The goal is a formation energy of -0.909 eV/atom, to within 0.090 eV/atom, among 11 crystals that contain tantalum. Candidates are calculated one after another with PBEsol in CP2K. The mean atomic mass of each candidate is already known:

| candidate | structure | mean atomic mass (u) |
|---|---|---|
| ScTaO4 | P2/c | 48.32 |
| HfTaCN | P4/mmm | 96.36 |
| Ta3CN2 | P-6m2 | 97.15 |
| TiTa3C4 | Pm-3m | 79.85 |
| ZrTaSi4 | P2 | 64.09 |
| TaNbAg2O6 | R-3 | 58.56 |
| NaTaO3 | Cmcm | 50.39 |
| Li2TaNbO6 | C2/c | 38.37 |
| TaVO4 | Pmma | 49.31 |
| TaNbCo5Ru | Pmm2 | 83.70 |
| YTaNi2Sn2 | R3m | 104.11 |

The mean atomic mass serves as a guide here, since earlier results for crystals that contain tantalum show that a higher mean atomic mass mostly comes with a higher formation energy. First run: HfTaCN, giving -1.299 eV/atom. Too low, so next comes a crystal with a higher mean atomic mass: YTaNi2Sn2, at 104.11 u. It gives -0.449 eV/atom. A straight line through the last two results gives a target mean atomic mass of about 99.92 u. Ta3CN2, at 97.15 u, is the closest one left and yields -0.928 eV/atom. The target is met by Ta3CN2, at -0.928 eV/atom, found after three runs.